This section searches for the uniaxial strain along z that gives KF (rock salt) a pressure of 0.79 GPa, with a tolerance of 0.07 GPa. All runs use PBE, as implemented in the unnamed plane-wave code. The available settings are limited to -3, -2.5, -2, -1.5, -1, -0.5, +0.5, +1.5, +2.5 and +3 %.

A first calculation at −3 % gives 1.03 GPa. The value so far is too high. Since stretching a crystal lowers the pressure in it, the next setting is −2 %, which gives 0.65 GPa.

A straight line through the two latest runs meets the target at roughly −2.37 %. The next run is therefore at −2.5 %, the nearest available setting, giving 0.83 GPa. This meets the target: −2.5 %, with 0.83 GPa.